**Locating a prescribed defect formation energy within a set of titanium vacancies**

The search covers 10 titanium vacancies. The target is a defect formation energy of 2.07 eV with a tolerance of 0.40 eV, and each candidate is calculated singly with MACE-MPA-0 in MACE 0.3.16. For each candidate, earlier calculations provide the outward shift of the neighbours. They are summarised below.

| candidate | crystal structure | defect | mean outward shift of neighbours (Å) |
|---|---|---|---|
| TiVIn3Cu3 | P4mm | Ti vacancy, cell of 31 atoms | -0.056 |
| Ti4C3N | R-3m | Ti vacancy (next to 3 C and 3 N), cell of 31 atoms | 0.083 |
| Ti4Al2WC3 | R3m | Ti vacancy (site 3 of 4), cell of 39 atoms | 0.071 |
| TiSiO4 | C2/m | Ti vacancy, cell of 35 atoms | 0.234 |
| SrTiO3 | cubic perovskite | Ti vacancy, cell of 39 atoms | 0.066 |
| TiAlGa | I4_1md | Ti vacancy (next to 6 Al, 4 Ga and 2 Ti), cell of 23 atoms | -0.032 |
| HfTi2NbO8 | Cm | Ti vacancy (site 2 of 2), cell of 35 atoms | 0.210 |
| Ti4MoN5 | C2/m | Ti vacancy (site 2 of 2), cell of 29 atoms | 0.052 |
| Ti | fcc | Ti vacancy, cell of 26 atoms | 0.007 |
| Ti4Co7Ge6 | Im-3m | Ti vacancy, cell of 33 atoms | -0.025 |

The choice among candidates rests on a trend seen earlier for titanium vacancies. There, a higher defect formation energy mostly accompanies a larger outward shift of the neighbours. The search starts with the Ti vacancy in SrTiO3, which gives 14.62 eV. The target lies below this value. The next crystal should have a smaller outward shift of the neighbours, and the Ti vacancy in TiAlGa, at -0.032 Å, is chosen. Its result is 1.75 eV. This crystal is therefore the one sought, and the search ends.